**Which biaxial strain in the (0001) plane gives Sc4InN5 (R-3m) the wanted density**

The target is a density of 5.250 g/cm³ for Sc4InN5 (R-3m), with a tolerance of 0.010 g/cm³. The setting varied is biaxial strain in the (0001) plane. Each run is a MACE-MPA-0 calculation in MACE. The choice of setting is limited to -1.6, -0.8, 0, +0.8 and +1.6 %.

The first run, at -0.8 %, gives 5.192 g/cm³. So far the result is too low. Since stretching a crystal usually lowers its density, the search moves to -1.6 %. The value there is 5.256 g/cm³. The result meets the target within the tolerance. No further runs are needed. Interpolating between runs gives about -1.525 % for exactly 5.250 g/cm³.